### Biaxial strain in the (001) plane as a handle on the strain normal to the plane of NbWSi2Ge2 (C2/m)

For NbWSi2Ge2 (C2/m), the task is to tune the biaxial strain in the (001) plane until the strain normal to the plane is 0.51 % to within 0.10 %. The calculations were done with LDA in SIESTA. Runs are limited to -1.6, -0.8, +0.8 and +1.6 %, and no other settings are available.

First run: +1.6 %, giving -0.94 %.
The value so far is too low. Since a crystal that is stretched in a plane usually gets thinner across it, the next setting to try is -0.8 %, which gave 0.56 %.
That's within the tolerance, so the search is done.
Interpolated between the runs, the setting for exactly 0.51 % is about -0.720 %.